This section searches for the biaxial strain in the (0001) plane that brings the band gap of AlN (wurtzite) to 4.398 eV, within 0.020 eV. All runs use PBEsol+D3(BJ) in PySCF. Before these calculations, we relax the crystal structures with PBEsol. We can only run the calculations at -1, -0.5, 0, +0.5 and +1 %.

The first run, at 0 %, gives 4.177 eV. Because the result is too low and one run gives no direction, we add a run at +1 %, which yields 3.965 eV.

Drawing a straight line through the last two results, we place the target at about −1.04 %. At −1 %, the nearest setting we can use, the result is 4.390 eV. This lies within the tolerance of the target, so the search ends after three runs.

To keep track of the steps, the table below sets out every run in the order in which it happens.

| strain (%) | band gap (eV) |
|---|---|
| 0 | 4.177 |
| 1 | 3.965 |
| −1 | 4.390 |